Density of RbI (rock salt) as a function of share of I replaced by Br

Task: find the share of I replaced by Br that brings the density of RbI (rock salt) to 3.638 g/cm³ (tolerance 0.010 g/cm³). Method: PBEsol, program: Quantum ESPRESSO. The set of settings for which results can be obtained is limited to 0, 25, 50, 75 and 100 %.

Starting at 25 % gives 3.575 g/cm³.

Too low, direction unknown. Second run at 50 %: 3.514 g/cm³.

The last step went the wrong way, so the next run is at 0 %, on the other side. It gives 3.638 g/cm³.

The deviation from the target 3.638 g/cm³ is within the tolerance. The search ends here.